At which thickness of a film with (010) faces does the electron affinity of Ba3P4 (Fdd2) reach 1.64 eV, within 0.03 eV? We answer this with calculations using PBE+D4 in CP2K. The structures used here are not relaxed with the same method. They were relaxed earlier with r2SCAN. The available settings are 4.6, 9.2, 13.8 and 18.3 Å. Values between them cannot be run.

Run 1 is at 13.8 Å and gives 2.16 eV.
The value is above the target. With only one run we cannot tell which way to move, so we try 9.2 Å. The result is 1.99 eV.
The direction was right, but the step was too small. A run at 4.6 Å, further in the same direction, gives 1.65 eV.
This is within the tolerance, so the search ends.